# Finding a crystal with the right maximum atomic spin moment among crystals of space group Cmmm that contain nickel

Which of these 12 crystals of space group Cmmm that contain nickel has a maximum atomic spin moment of 2.62 μB, give or take 0.10 μB? We go through them one by one, computing the maximum atomic spin moment with PBEsol in Quantum ESPRESSO 7.5.

Earlier calculations provide the volume per atom for all of the candidates, collected in this table:

| candidate | volume per atom (Å³) |
|---|---|
| LaNi2Pd3 | 16.34 |
| Mn3Zn4Ni | 12.48 |
| Ni3Pd | 11.59 |
| La4NiCuO8 | 13.97 |
| FeNi2Pt | 11.99 |
| MnAl4Co2Ni | 11.58 |
| Fe2Ni2O | 10.50 |
| Fe2Ni2N | 9.92 |
| Ni2PdPt | 12.71 |
| LaNiPd4 | 17.13 |
| YCo4Ni | 13.15 |
| YCoNi4 | 13.07 |

Earlier results for crystals of space group Cmmm that contain nickel show that a larger volume per atom mostly goes with a smaller maximum atomic spin moment, and we use that to pick the next candidate.

Beginning with La4NiCuO8, we get a maximum atomic spin moment of 0.38 μB. The value is too low. The next choice is therefore Fe2Ni2O, which has a smaller volume per atom of 10.50 Å³, and its result is 2.80 μB. Drawing a straight line through the last two points, the target should sit near a volume per atom of 10.76 Å³. The closest remaining candidate is MnAl4Co2Ni, at 11.58 Å³, which gives 1.30 μB. If you put the results up on the board next to the rule that guided the search, they say the volume per atom of the crystal we are looking for ought to lie between 10.50 Å³ and 11.58 Å³. When we check the candidates we have not tried yet, though, none of them lands in that range. The nearest result was 2.80 μB, which came from Fe2Ni2O.